Calculations with PBE+D3(BJ) in GPAW are used to determine the share of S replaced by Te at which WMoSe2S2 (Pm) attains a mean nearest-neighbour distance of 2.542 Å, to within 0.007 Å. The search is confined to the settings 0, 25, 50, 75 and 100 %, since these are the only ones at which a run can be made.

The first run, at 50 %, gives 2.498 Å. The value is below the target, and a single run leaves open which way to go. A further run is therefore made at 100 %, with the result 2.590 Å. On a linear estimate based on the last two runs the target lies at roughly 74 %. Of the settings available, 75 % comes closest, and there the result is 2.543 Å. This meets the target 2.542 Å within the tolerance, which concludes the search after three runs.